For Zn4SeS3 (P3m1), the task is to tune the thickness of a film with (11-20) faces until the minimum direct gap is 2.862 eV to within 0.030 eV. The calculations were done with r2SCAN in GPAW. Only 3.8, 5.7, 7.7 and 9.6 Å are available as settings for the runs, so intermediate values can't be checked directly.

At 7.7 Å, the first calculation comes out at 3.066 eV. The value is above the target, but a single run doesn't show the direction. A second run at 5.7 Å gives 3.150 eV.

That went the wrong way, so the next setting is 9.6 Å, on the opposite side. It comes out at 2.882 eV. Good enough, as it's inside the tolerance, and the search ends there.